**Finding a crystal with a target isotopically pure lattice thermal conductivity at 300 K among crystals that contain magnesium**

Which of the 15 crystals that contain magnesium has an isotopically pure lattice thermal conductivity at 300 K within 2.00 W/(m K) of 26.56 W/(m K)? I calculated the candidates in turn with PET-MAD-S 1.6, using UPET 0.3.1. The transverse speed of sound of each candidate is known from earlier calculations and is listed below.

| candidate | structure | transverse speed of sound (km/s) |
|---|---|---|
| MgGeN2 | P3m1 | 4.393 |
| MgO | wurtzite | 3.937 |
| MgSe | wurtzite | 2.301 |
| MgCdSeS | Pmm2 | 2.109 |
| MgZn3Se4 | I-42m | 2.362 |
| MgZn4Te5 | I-4m2 | 2.029 |
| MgZn4O5 | I-4m2 | 2.844 |
| MgHgSe2 | P-4m2 | 1.656 |
| MgZn4S5 | I-4m2 | 2.893 |
| Mg3Zn3Se2S4 | P3m1 | 2.639 |
| Mg2AsN3 | Cmc2_1 | 4.502 |
| MgIn2O4 | spinel | 3.251 |
| MgZnSe2 | P3m1 | 2.271 |
| K2Mg2SbP | P4mm | 2.709 |
| NaMgAs | P4/nmm | 2.872 |

Among crystals that contain magnesium, a higher transverse speed of sound has generally gone together with a higher isotopically pure lattice thermal conductivity at 300 K in earlier results. The selection here is guided accordingly.

For the first candidate, MgZn4Te5, the isotopically pure lattice thermal conductivity at 300 K comes out as 18.81 W/(m K).

The value is too low. Moving to a higher transverse speed of sound, the next candidate was MgZnSe2, with 2.271 km/s, and it gave 16.03 W/(m K).

For MgZnSe2, the outcome departed from the target instead of approaching it, indicating that the transverse speed of sound is only a rough guide. Since the result is below the target, I chose a crystal with a higher transverse speed of sound, namely K2Mg2SbP (2.709 km/s), which gave 3.20 W/(m K).

The result for K2Mg2SbP moved away from the target, against the rule of thumb, so the transverse speed of sound is evidently not all that counts. Since the result is below the target, I chose a crystal with a higher transverse speed of sound, namely MgIn2O4 (3.251 km/s), which gave 24.70 W/(m K).

This crystal is therefore the one that was sought.